Calculations with HSE06 in VASP are used to find the share of Ga replaced by In at which the band gap of AlGa2P3 (Imm2) comes to 2.36 eV, within 0.01 eV. These calculations start from structures that had already been relaxed with PBE. The available runs cover 0, 25, 50, 75 and 100 % and nothing in between.

The search opens at 50 %, where the result is 2.27 eV.

This falls short of the target, but with only one result the direction is unclear. A second run at 25 % gives 2.33 eV.

Since the last step helped but fell short, the next run is at 0 %, further in the same direction. It returns 2.36 eV.

This result falls inside the tolerance, and the search stops here.